In this example we wanted to know at which strain along [110] under uniaxial stress the mean nearest-neighbour distance of InAs (zinc blende) reached 2.601 Å, within 0.001 Å. We answered this with LDA calculations in VASP. We could only run calculations at -2.25, -1.5, -0.75 and 0 %, so we limited the search to these settings.

We started at 0 % and got 2.614 Å. We were too high at this stage. Since stretching a crystal usually moves its atoms apart, we moved to −1.5 %, on the side that should correct this. That run gave 2.605 Å.

From the last two points, a straight line gave about −2.17 % for the target. The nearest available setting was −2.25 %. It gave 2.601 Å. This was within the tolerance, so the search stopped here.